### Determination of the biaxial strain in the (0001) plane required for a target strain normal to the plane in MgGaInO4 (R3m)

The strain normal to the plane of MgGaInO4 (R3m) was calculated with UPET at the PET-OMat-S level for several values of the biaxial strain in the (0001) plane, until a value of 2.9 % was reached within 0.3 %. No runs are possible at settings other than -3, -1.5, +1.5 and +3 %.

The first calculation, performed at +3 %, yielded -2.6 %. The value obtained so far was too low. Since a crystal that is stretched in a plane usually gets thinner across it, the search moved to +1.5 %, which gave -1.3 %. Linear estimation from the last two runs gives approximately -3.3 %. The calculation was therefore performed at -3 %, the nearest setting available, and gave 2.8 %. This result agrees with the target within the tolerance, so that no further runs were required.